I looked for the pressure at which K2CuAs (Cmcm) has a lattice parameter a of 9.7517 Å, allowing 0.0200 Å either way, and used optB88-vdW in SIESTA 5.4.2 for every run. Runs can be done at 0, 1.5, 3 and 4.5 GPa and at no other setting.

At 0 GPa, the first run gave 9.9252 Å. The value so far is too high. Since pressure usually shortens the lattice parameters, I moved to 1.5 GPa, which gave 9.7542 Å. Since this lies within the tolerance, no further runs were needed. The search took two runs in total.